**Search of crystals of space group P-6 for a wanted longitudinal speed of sound**

A crystal with a longitudinal speed of sound of 6.54 km/s, within 0.10 km/s, was sought among 9 crystals of space group P-6. The longitudinal speed of sound was calculated for one candidate after another with MACE-MPA-0 in MACE.

Earlier calculations have already provided the mean nearest-neighbour distance of every candidate. These values are listed here:

| candidate | mean nearest-neighbour distance (Å) |
|---|---|
| TiTaWN3 | 2.0567 |
| Hf3Rh3Si2Ge | 2.5909 |
| Y6FeCu3 | 2.8155 |
| V3Al3N8 | 1.7993 |
| Pd6SiGeSn | 2.5354 |
| Nb3Co3Si2Ge | 2.4492 |
| Hf3Rh3SiGe2 | 2.5848 |
| Hf3Co3Si2Ge | 2.5176 |
| TaNb5C6 | 2.1574 |

Earlier results for crystals of space group P-6 show that those with a larger mean nearest-neighbour distance mostly have a lower longitudinal speed of sound, and this was used to guide the choice of candidates. First, TaNb5C6 was calculated, with a result of 6.82 km/s. Too high a result was obtained, and the next candidate, Nb3Co3Si2Ge, was picked for its larger mean nearest-neighbour distance of 2.4492 Å. Its result is 6.51 km/s. This crystal is therefore the one that was looked for, and the search was ended there.